# Biaxial strain in the (0001) plane needed to reach a target strain normal to the plane for Ta3AlC2 (P6_3/mmc)

At which biaxial strain in the (0001) plane does the strain normal to the plane of Ta3AlC2 (P6_3/mmc) reach 1.411 %, within 0.200 %? Calculations with PET-OMAD-S in UPET answer this. At settings other than -2, -1, +1 and +2 %, no runs can be done.

The search begins at +1 %, with a result of −0.897 %. The value so far is too low. Since a crystal that is stretched in a plane usually gets thinner across it, the next run moves to −1 %, which gives 0.813 %. Following a straight line through the last two runs leads to about −1.7 %. At −2 %, nearest to that, the result is 1.543 %. This falls within the tolerance, so the search for 1.411 % ends with three runs.

For reference, every run from the steps above is collected here, in order.

\begin{tabular}{lr}
\hline
strain (\%) & normal strain (\%) \\
\hline
1 & -0.897 \\
-1 & 0.813 \\
-2 & 1.543 \\
\hline
\end{tabular}